Finding the strain along the line at right angles to a shortest lattice vector under uniaxial stress that gives GaSe (single layer) a chosen electron affinity

I looked for the strain along the line at right angles to a shortest lattice vector under uniaxial stress at which the electron affinity of GaSe (single layer) reaches 4.054 eV, within 0.020 eV, by calculating it with PBE+SOC in GPAW. I took the geometries from a prior relaxation with PBE. Only -3, -1.5, 0, +1.5 and +3 % can be used as settings.

I started at 0 %, which gives 4.003 eV. The first result lies below the target. To find out which way to go, I made a second run at -3 % and obtained 3.818 eV.

A linear estimate from the last two points gives about +0.8 %, so I chose the nearest available setting, +1.5 %. This yields 4.111 eV. The search ends without a setting inside the tolerance. Settings 0 % and +1.5 % are neighbours and bracket the target of 4.054 eV, yet both miss it. I report 0 % as the closest, giving 4.003 eV, and a linear interpolation between 0 % and +1.5 % places the target at roughly +0.7 %.